**Search of crystals of space group P-1 for a wanted volume per atom**

The question is which of 15 crystals of space group P-1 has a volume per atom of 20.820 Å³, within 0.400 Å³. The volume per atom is calculated with PBEsol in the unnamed plane-wave code, one candidate at a time.

Each candidate's mean atomic mass is already available and listed here.

| candidate | mean atomic mass (u) |
|---|---|
| Cu5As2O10 | 36.9 |
| LuTa4AgO12 | 66.6 |
| Nb2NiO6 | 37.8 |
| V2NiO6 | 28.5 |
| CuPbF6 | 48.1 |
| LuV4AgO12 | 37.7 |
| ZrHfPb4 | 183.1 |
| Na4CuPdF8 | 29.6 |
| FeRh2Te4 | 110.3 |
| Ta2NiO6 | 57.4 |
| KTlAs2F12 | 38.8 |
| RuAs4 | 80.2 |
| TiTa8NbMo2 | 148.4 |
| CuSnF6 | 37.0 |
| ZrGe2SnO8 | 40.3 |

For crystals of space group P-1, earlier results suggest that a higher mean atomic mass usually comes with a larger volume per atom, so the choice follows that trend. First up is Na4CuPdF8, which gives 12.802 Å³. That is too low, so a crystal with a higher mean atomic mass comes next: FeRh2Te4, whose mean atomic mass is 110.3 u. It gives 20.572 Å³. With that, the search is over, since this crystal meets the target within tolerance.